TaNbP2 (P-6m2): the pressure required for a given lattice parameter c

The question was at which pressure the lattice parameter c of TaNbP2 (P-6m2) reaches 6.621 Å, within 0.004 Å. It was answered by calculations with r2SCAN in GPAW 26.7.0. No runs can be made at settings other than 0, 4, 8 and 16 GPa.

A value of 6.643 Å was obtained from the first run, at 0 GPa. So far the value is too high. The next setting, 8 GPa, was picked on the side indicated by the fact that pressure usually shortens the lattice parameters, and it gave 6.601 Å.

By a linear estimate through the last two runs, about 4.2 GPa would be needed. At 4 GPa, the nearest setting available, 6.621 Å was obtained. This agrees with the target of 6.621 Å within the tolerance. In total, three runs were made.

A complete list of the runs is given below, in chronological order.

```json
[
  {"pressure (GPa)": 0, "c (Å)": 6.643},
  {"pressure (GPa)": 8, "c (Å)": 6.601},
  {"pressure (GPa)": 4, "c (Å)": 6.621}
]
```